### Searching crystals of two elements for a wanted shear modulus

The question was which of these 11 crystals of two elements has a shear modulus of 50.04 GPa, give or take 4.00 GPa. I ran the candidates one by one with LDA in GPAW.

These are the volumes per atom from earlier calculations, one per candidate.

| candidate | structure | volume per atom (Å³) |
|---|---|---|
| ScBi | rock salt | 25.3 |
| RuSi | CsCl type | 12.2 |
| Li2Y | cubic Laves | 21.9 |
| ScCd | CsCl type | 20.2 |
| HfCu | CsCl type | 15.8 |
| InNi | CsCl type | 14.3 |
| Al3Rh | Cu3Au type | 13.9 |
| ZrO2 | fluorite | 10.5 |
| Si3As4 | P-43m | 20.7 |
| InAs | zinc blende | 27.3 |
| CdSe | zinc blende | 27.0 |

Among crystals of two elements, a larger volume per atom mostly goes with a lower shear modulus. That guides the choice here.

The first candidate was Si3As4. Its shear modulus came out at 43.49 GPa. That is too low, so I picked a crystal with a smaller volume per atom: HfCu, at 15.8 Å³. It gave 32.63 GPa. The rule of thumb failed for HfCu. Its result moved away from the target, so volume per atom doesn't decide everything. The search went on. Since the result falls short of the target, the next candidate is chosen with a smaller volume per atom. This is RuSi, with a volume per atom of 12.2 Å³, and its calculation yields 120.95 GPa. A straight line through the last two results puts the target at a volume per atom of about 15.1 Å³. Of those left, InNi comes nearest, at 14.3 Å³. It gave 47.89 GPa. This one fits, so I stopped here.